## Which pressure gives AlGaBN3 (P3m1) the wanted maximum zone-centre phonon frequency without LO shift

The task is to find the pressure that gives AlGaBN3 (P3m1) a maximum zone-centre phonon frequency without LO shift of 1079.6 cm⁻¹ within 2.0 cm⁻¹. Each run is a PBEsol calculation in the unnamed plane-wave code. Only 0, 2.5, 5, 7.5 and 10 GPa are available as settings for the runs.

The first run, at 10 GPa, gives 1114.9 cm⁻¹. The opening run was at the limit of the settings and gave too high a value. All other settings are therefore on the same side, and 7.5 GPa came next. It returned 1106.1 cm⁻¹.

The straight line through the two most recent points crosses the target at about 0.0 GPa. Running at 0 GPa, the nearest option, gives 1078.4 cm⁻¹. That is within the tolerance, so the search stops here.